Sought: a crystal among 12 crystals of space group P4/mmm that contain copper whose mean nearest-neighbour distance is 2.430 Å, within 0.007 Å. The mean nearest-neighbour distance is obtained with LDA in SIESTA, for one candidate at a time.

The candidates are listed below together with their known mean atomic mass.

```
candidate   mean atomic mass (u)
TaCuIr2                    157.2
Ga2Cu                       67.7
CuW                        123.7
TiCu                        55.7
AlCuPt2                    120.2
Al4Ni2CuAg                  49.6
Ni4CuAgSb2                  81.2
YScCu2                      65.2
Al4NiCu                     38.4
CuPt3                      162.2
Al3Cu2Ru                    51.5
Al4CuPt                     61.1
```

The choice was guided by earlier results for crystals of space group P4/mmm that contain copper, in which the mean nearest-neighbour distance is mostly larger where the mean atomic mass is higher.

1. For the first candidate, CuPt3, a value of 2.632 Å is found.
2. Since the value is too high, a candidate with a lower mean atomic mass is chosen. Ni4CuAgSb2 (81.2 u) gives 2.560 Å.
3. The last value lies above the target. Moving to a lower mean atomic mass, Al4NiCu (38.4 u) is calculated, and 2.433 Å is obtained.

The target 2.430 Å is thereby met, so this crystal was taken as the one looked for.